For SnO2 (Fd-3m), the task is to find the thickness of a film with (001) faces at which the minimum direct gap comes to 1.22 eV, give or take 0.01 eV. The runs were done with PBEsol in VASP 6.6.1. One thing to be aware of is that the setting cannot be varied freely. Runs are possible at 4.5, 6.7, 9 and 11.2 Å and at no other values.

Starting at 11.2 Å, the value is 1.14 eV.
Starting at an extreme setting has a useful consequence here: the value was too low, so every remaining candidate lies on the same side. The next run used 6.7 Å and returned 1.22 eV.
Since this is within the tolerance, the search is finished, with two runs in total.